Calculations with PBE in VASP were used to find the thickness of a film with (110) faces at which the electron affinity of GaP (zinc blende) is 5.0 eV, within 0.1 eV. All calculations use structures relaxed previously with PBEsol. There are no runs outside 5.8, 9.6, 13.5 and 17.3 Å, so intermediate settings cannot be checked.

Starting at 13.5 Å gives 4.3 eV.

Too low. With a single point the direction is unknown, so a second run at 17.3 Å: 4.2 eV.

Reversing direction to 9.6 Å gives 4.4 eV.

Right direction, too short. Going further, to 5.8 Å, gives 5.0 eV.

This meets the target within the tolerance. Total: four runs.